The uniaxial strain along z is sought at which the energy above the undeformed crystal of PbSe (rock salt) comes to 1.1 meV/atom (tolerance 0.3 meV/atom). Method: r2SCAN in the unnamed code. The calculations can be run at +0.5, +1, +1.5, +2, +2.5 and +3 % and at no other setting.

The first run, at +2 %, gives 4.3 meV/atom. The current value is too high. As the energy rises as the crystal is deformed further, +1.5 % is the setting to try next. It gives 2.5 meV/atom.

The trend is right but too small, so +1 % follows and gives 1.1 meV/atom. This matches 1.1 meV/atom within the tolerance. The search ends after three runs.